A target density among crystals of space group P3m1

Among 10 crystals of space group P3m1, we look for one with a density of 8.9 g/cm³ ± 0.2 g/cm³. Candidates are calculated one by one with vdW-DF-cx in SIESTA.

The mean atomic mass of each candidate is already known:

```
candidate	mean atomic mass (u)
Pt3Te2Se4	128
MgZn2Hg3O6	71
CdSnPbH2	88
TaWC	126
LaYO3	55
Hf2TiTa2Se10	104
InCoNi	77
Zn2IN	68
MgCoO2	29
ZnHgSe2	106
```

Guide: among crystals of space group P3m1, earlier results link a higher mean atomic mass with a higher density in most cases. First candidate: MgCoO2, with 4.1 g/cm³. Since the value is too low, the next candidate has a higher mean atomic mass: InCoNi, with 77 u. Result: 9.0 g/cm³. The search is over: this is the crystal sought. Total: two runs.